# Search over biaxial strain in the (0001) plane for the wanted mean nearest-neighbour distance of ZrWC2 (P-6m2)

We want the biaxial strain in the (0001) plane at which the mean nearest-neighbour distance of ZrWC2 (P-6m2) comes to 2.2614 Å, give or take 0.0020 Å, and we are finding it with r2SCAN in VASP. We can carry out the calculations at -1.2, 0, +1.2 and +2.4 %, and at no other settings.

Starting from 0 %, we get 2.2471 Å. So far the result is too low. Since stretching a crystal usually moves its atoms apart, we moved to +2.4 % next, and that gave 2.2735 Å. From the last two points, a straight line hits the target at roughly +1.3 %. The closest setting on offer is +1.2 %, with a result of 2.2601 Å. This is close enough to the target of 2.2614 Å, and we stop after three runs.

The table below lists every run described above, in the order in which it was done.

\begin{tabular}{lr}
\hline
strain (\%) & mean nearest-neighbour distance (Å) \\
\hline
0 & 2.2471 \\
2.4 & 2.2735 \\
1.2 & 2.2601 \\
\hline
\end{tabular}